### Locating a wanted formation energy among crystals that contain tantalum

The question addressed here is which of 13 crystals that contain tantalum has a formation energy of -1.36 eV/atom, within 0.09 eV/atom. The formation energy is calculated with r2SCAN in GPAW 26.7.0 for one candidate at a time.

Each candidate's mean atomic mass is available beforehand and is given in the following table.

| candidate | structure | mean atomic mass (u) |
|---|---|---|
| Ti2TaNbSi8 | Pm | 50 |
| HfTa5Ge3C3 | P3m1 | 111 |
| Ta2Nb3As5 | C2/m | 102 |
| Ta2VMoC2 | P3m1 | 89 |
| Ta2Se3 | P2_1/m | 120 |
| TaNb3AsP3 | Cm | 78 |
| TaNbW2S5O3 | Cm | 71 |
| Ta2NiO6 | Cmmm | 57 |
| TaNb3N5 | Cm | 59 |
| HfTaN | P31m | 124 |
| Ta2Nb2AsP3 | Cm | 89 |
| Lu2TaNbO8 | C2 | 63 |
| HfTaGe2 | P4/mmm | 126 |

For crystals that contain tantalum, earlier results indicate that a higher mean atomic mass mostly comes with a higher formation energy. This relation is used to direct the search.

Starting with Ta2Se3, the calculation gives a formation energy of -0.86 eV/atom. The result is too high, so a candidate with a lower mean atomic mass is needed, and Ta2Nb3As5, at 102 u, gives -0.33 eV/atom. The outcome for Ta2Nb3As5 goes against the rule of thumb, since it lies further from the target, and so the mean atomic mass cannot be all that matters. The search carries on. Because the value exceeds the target, TaNbW2S5O3 is tried next, since its mean atomic mass of 71 u is lower. It returns -1.31 eV/atom. This is accordingly the crystal that the search set out to find.